A search by work function among films with (0001) faces

This search goes through 13 films with (0001) faces to find a work function of 4.02 eV, within 0.07 eV. We calculate the work function with PBEsol in CP2K for one crystal at a time.

Earlier calculations give the mean nearest-neighbour distance of each candidate, as the following table lists.

| candidate | crystal structure | film | mean nearest-neighbour distance (Å) |
|---|---|---|---|
| TaWGe4(0001) | – | 9 Å, W at the surface | 2.59 |
| PdRu(0001) | – | 9 Å, Pd at the surface | 2.63 |
| NbCrSi4(0001) | – | 9 Å, Cr at the surface | 2.53 |
| AlIn2Ag2(0001) | – | 12 Å, Al at the surface | 2.80 |
| In2Ag2Sn(0001) | – | 12 Å, Sn at the surface | 2.85 |
| Ti(0001) | P6/mmm | 7.5 Å | 2.68 |
| TaVGe4(0001) | – | 9 Å, V at the surface | 2.58 |
| GeSnBr(0001) | – | 7 Å, H-capped, Br at the surface | 2.50 |
| Ba5Sn6Pb9(0001) | – | 14 Å, Sn at the surface | 3.37 |
| TaNbGe4(0001) | – | 9 Å, Nb at the surface | 2.64 |
| LuAl3(0001) | P6_3/mmc | 9.2 Å | 2.85 |
| TaGe2(0001) | – | 9 Å, Ta at the surface | 2.61 |
| Ru(0001) | hcp | 12.9 Å | 2.60 |

The choice follows a trend from earlier results for films with (0001) faces: those with a larger mean nearest-neighbour distance mostly have a smaller work function.

Starting with GeSnBr(0001), we find a work function of 5.67 eV. The result lies above the target. We therefore turn to In2Ag2Sn(0001), whose mean nearest-neighbour distance of 2.85 Å is larger, and obtain 4.02 eV. This crystal is therefore the one the search looks for.